Search over biaxial strain in the (001) plane for a set volume per atom of HfNbC2 (P4/mmm)

The volume per atom of HfNbC2 (P4/mmm) should come to 12.0 Å³ (tolerance 0.1 Å³). The biaxial strain in the (001) plane is varied, and each setting is calculated with PBE in CP2K. We can set up runs at 0, +1.5, +3 and +4.5 % and at no other setting.

Starting at 0 %, the calculation gives 11.7 Å³. So far the value is too low. Known from physics: stretching a crystal usually gives it more volume. Next run uses +3 % and gives 12.3 Å³.

Drawing a straight line through the two latest results points to roughly +1.5 %. At +1.5 %, the nearest setting, the value is 12.0 Å³. Done after three runs. The setting +1.5 % gives 12.0 Å³.

Below are the runs, in the order they were done.

```
strain (%)  volume per atom (Å³)
0                           11.7
3                           12.3
1.5                         12.0
```